**Locating a crystal with a set minimum direct gap among crystals that contain copper**

Which of 14 crystals that contain copper has a minimum direct gap of 1.22 eV, within 0.07 eV? Candidates are run in turn with r2SCAN+rVV10 in VASP 6.6.1. The geometries were taken from a previous relaxation with PBEsol.

The known mean atomic mass of each candidate is listed below.

| candidate | mean atomic mass (u) |
|---|---|
| Cs2CuSbF6 (P4/mmm) | 57 |
| AlInCu2Te4 (I-4) | 97 |
| GaCuSe2 (I-42d) | 73 |
| AlGaCu2S4 (I-4) | 44 |
| CuAuRe2O8 (I-4) | 63 |
| GaCuO2 (P6_3/mmc) | 41 |
| YIn2Cu3O6 (C2/m) | 50 |
| BaCu2S2 (I4/mmm) | 66 |
| InCuO2 (P6_3/mmc) | 53 |
| GaCuTeS (R3m) | 73 |
| Cu2HgSiSe4 (I-4) | 84 |
| YCuO2 (R-3m) | 46 |
| Cu2O (Pn-3m) | 48 |
| AlInCu2O4 (P2/m) | 42 |

The choice of candidates follows a trend seen earlier for crystals that contain copper. Where the mean atomic mass is higher, the minimum direct gap is mostly smaller. The first candidate is CuAuRe2O8. Its minimum direct gap comes out as 0.89 eV. Below target. The next candidate, Cs2CuSbF6, has a lower mean atomic mass of 57 u and returns 0.17 eV. Contrary to the guiding rule, Cs2CuSbF6 is further from the target. Other factors besides mean atomic mass are involved, and the search goes on. Since the result is below target, AlInCu2O4 is chosen for its lower mean atomic mass of 42 u. It gives 1.50 eV. Since the result is above target, YIn2Cu3O6 is chosen for its higher mean atomic mass of 50 u. It gives 1.38 eV. This is too high, so a crystal with a higher mean atomic mass is next: InCuO2, with 53 u. It gives 1.19 eV. The search ends here with this crystal. Total: five runs.